### Search over pressure for a target mean nearest-neighbour distance of Ta2O5 (I4/mmm)

For Ta2O5 (I4/mmm), the pressure was sought at which the mean nearest-neighbour distance equalled 1.9051 Å to within 0.0010 Å. The mean nearest-neighbour distance was calculated with PBE using SIESTA. No settings other than 0, 2, 4 and 6 GPa could be used for the runs.

At 0 GPa, the initial calculation yielded 1.9133 Å. The current value was too high, and because pressure usually brings the atoms closer together, the search turned to the side this implied. At 4 GPa the result was 1.8969 Å. From a linear estimate based on the last two runs, the target was expected at about 2.0 GPa. The next run, at 2 GPa, gave 1.9048 Å. This met the target of 1.9051 Å within the tolerance, and no further runs were made.

The runs were made in the order shown in the table below.

```
pressure (GPa)  mean nearest-neighbour distance (Å)
0                                            1.9133
4                                            1.8969
2                                            1.9048
```